### A worked search: the electron affinity of films that contain oxygen

In this example we had 9 films that contain oxygen and wanted to find one with an electron affinity of 1.5 eV, within 0.1 eV. We calculated the electron affinity with PBE in CP2K, one candidate at a time. Before these calculations, the crystal structures had been relaxed with LDA.

Earlier calculations had given us the band gap for each candidate. The table below lists them.

```
candidate        crystal structure    film  band gap (eV)
Bi2SeO2(101)                I4/mmm   3.7 Å            1.7
NbAlO4(010)                   Cmmm   9.7 Å            1.4
ScZnAlO4(11-20)                R3m   6.4 Å            3.3
NaNbO3(11-20)                  R3c   5.4 Å            3.4
NaCNO(11-20)                   R3m   5.2 Å            4.5
LiGaO2(11-20)                 R-3m   4.3 Å            2.1
ZrO2(100)                   Pca2_1  10.4 Å            3.6
HfTiO4(100)                  I-4m2   5.8 Å            2.6
TiSiO4(010)                   Cmmm   9.4 Å            0.6
```

Our choice was guided by earlier results for films that contain oxygen. In those, a larger band gap had mostly come with a smaller electron affinity.

The search started with NbAlO4(010). The calculation gave 5.7 eV. This was too high, so next we chose a crystal with a larger band gap: NaCNO(11-20), whose band gap is 4.5 eV. It gave 1.4 eV. This crystal met the target of 1.5 eV within the tolerance, so we stopped.